We want the share of Nb replaced by V at which YNb6Sn6 (P6/mmm) has a volume per atom of 19.46 Å³, to within 0.10 Å³. The runs use r2SCAN in GPAW. The available settings are 0, 16.7, 66.7, 83.3 and 100 %. There are no runs at any other setting.

Starting point: 100 %, which gives 18.50 Å³. Too low at an extreme setting means the search can only move one way. The next run uses 66.7 % and returns 19.51 Å³. That meets the target of 19.46 Å³ within the tolerance, which ends the search.